Screening crystals of space group P-3m1 that contain tellurium for a target density

Calculations with LDA in SIESTA 5.4.2 are run on 8 crystals of space group P-3m1 that contain tellurium in turn. The aim is a density of 6.7 g/cm³. The tolerance is 0.1 g/cm³. The search uses the known mean atomic mass of each candidate, given below.

```json
[
  {"candidate": "Sn3Te2Se", "mean atomic mass (u)": 115.1},
  {"candidate": "WTeSe", "mean atomic mass (u)": 130.1},
  {"candidate": "Cd2Sb2Te5", "mean atomic mass (u)": 122.9},
  {"candidate": "Pb3Te2Se", "mean atomic mass (u)": 159.3},
  {"candidate": "GeSn2Te2Se", "mean atomic mass (u)": 107.4},
  {"candidate": "Y2Ge2Te5", "mean atomic mass (u)": 106.8},
  {"candidate": "Zn2Ga2Te5", "mean atomic mass (u)": 100.9},
  {"candidate": "Ge3Te2Se", "mean atomic mass (u)": 92.0}
]
```

Earlier results for crystals of space group P-3m1 that contain tellurium show that those with a higher mean atomic mass mostly have a higher density. This guides the choice of candidates.

1. The search begins with Sn3Te2Se, which gives a density of 6.5 g/cm³.
2. This result is too low. The next candidate therefore has a higher mean atomic mass. It is WTeSe, with a mean atomic mass of 130.1 u. Its result is 9.9 g/cm³.
3. The last two results define a straight line in mean atomic mass. This line meets the target near 116.0 u. Cd2Sb2Te5 is nearest to that, at 122.9 u, and gives 7.0 g/cm³.

The search ends without a match. The results so far and the search rule place the wanted mean atomic mass between 115.1 u and 122.9 u. None of the untried candidates has a value in that range. The closest result was for Sn3Te2Se, with 6.5 g/cm³.